This search concerns ZnHgSeS (P3m1): which pressure gives a mean nearest-neighbour distance of 2.425 Å, within 0.001 Å? Each run is a Stillinger-Weber calculation in LAMMPS 22 Jul 2025. We can only run the calculations at 0, 0.5, 1 and 1.5 GPa.

Run one is at 0 GPa. It gives 2.430 Å. Our value is too high, and pressure usually brings the atoms closer together. The search therefore moves to 1 GPa, where we get 2.420 Å.

A linear estimate based on the last two runs gives 0.50 GPa. Next is 0.5 GPa, the closest available setting, with a result of 2.425 Å. This meets the target of 2.425 Å within the tolerance. The search is complete.